This section looks for the pressure that gives Na2Cd3Te4 (P-43m) a density of 5.073 g/cm³, within 0.010 g/cm³. All runs use PBE+D3(BJ) in SIESTA. Calculations are available only at 0, 0.5, 1 and 1.5 GPa.

The starting point is 0 GPa. There the value is 4.991 g/cm³. A result that is too low calls for a change of setting. The change is chosen because pressure raises the density. 1 GPa is taken next. It yields 5.133 g/cm³. A linear estimate gives about 0.58 GPa. The run is made at 0.5 GPa, as close as the settings allow. The result is 5.067 g/cm³. The result matches the target of 5.073 g/cm³ within the tolerance. No further run is needed.

The following table repeats the runs from the text. Their order matches the order in which they were made.

```
pressure (GPa)  density (g/cm³)
0                         4.991
1                         5.133
0.5                       5.067
```